# Matching a target maximum zone-centre phonon frequency without LO shift within a set of crystals that contain gallium

Which of 12 crystals that contain gallium has a maximum zone-centre phonon frequency without LO shift of 332.5 cm⁻¹ (tolerance 20.0 cm⁻¹)? Candidates are evaluated sequentially with PET-MAD-S 1.6+D3(BJ) in UPET 0.3.1.

The bulk modulus of the candidates, known from previous calculations, is listed below.

```
candidate          bulk modulus (GPa)
GaCd2CuS4 (I-42m)                70.6
AlGaIn2Sb4 (Cm)                  47.1
GaAlAs2 (P3m1)                   69.8
GaIn3TeSe3 (P3m1)                27.8
Al2Ga2InN5 (Cm)                 189.9
GaIn2SbP2 (P3m1)                 61.0
AlGa3In3As7 (R3m)                61.7
GaIn2Se3 (P1)                    30.5
KGaTeS (R3m)                     28.2
Ga2TeSe (R3m)                    28.5
GaBAsN (P-6m2)                   73.8
GaBP2 (R3m)                     114.6
```

The selection is guided by earlier results for crystals that contain gallium: in these, bulk modulus and maximum zone-centre phonon frequency without LO shift mostly increase together. For GaIn2Se3, the first candidate, the calculated maximum zone-centre phonon frequency without LO shift is 262.2 cm⁻¹. The value falls short of the target. AlGaIn2Sb4, whose bulk modulus is higher at 47.1 GPa, is calculated next. It gives 312.8 cm⁻¹. This is the crystal that was sought, and the search ends.